Among 8 films that contain gallium, we want one whose electron affinity comes to 3.481 eV, within 0.050 eV. The calculations use PBEsol+D3 in SIESTA, one candidate at a time. The crystal structures themselves come from an earlier relaxation with PBE, a separate method.

From earlier calculations we already know the band gap of each candidate. Here they are:

```
candidate         crystal structure    film  band gap (eV)
Ga2InP3(110)                 Cmc2_1   3.9 Å          2.129
AlGa4Sb5(11-20)                 R3m   4.4 Å          1.110
GaAlSb2(11-20)                  R3m  13.2 Å          0.682
CsGaS2(001)                    C2/c  11.0 Å          2.763
AlGa2SbAs2(010)                  Cm   6.3 Å          0.211
AlGa5N6(10-10)                 P31m  14.4 Å          1.988
AlGa2AsP2(11-20)               P3m1   7.9 Å          1.198
AlGaO3(11-20)                   R3c   4.9 Å          1.877
```

Here is a helpful pattern from earlier results: among films that contain gallium, the electron affinity mostly falls as the band gap rises. So we let the band gap guide our choice.

Our first candidate, AlGa2AsP2(11-20), gives 4.096 eV. Too high. So we look for a larger band gap and choose AlGaO3(11-20), at 1.877 eV. Its result is 4.926 eV. This time the rule of thumb did not work: the result for AlGaO3(11-20) moved away from the target. Other things besides the band gap matter, and the search goes on. To bring the value down, we go to a crystal with a larger band gap: CsGaS2(001), at 2.763 eV. This gives 2.213 eV. Following a straight line through the two latest results, we want a band gap near 2.349 eV. Ga2InP3(110), with 2.129 eV, is the closest one left. It gives 3.476 eV. That is the crystal we wanted. The search ends here.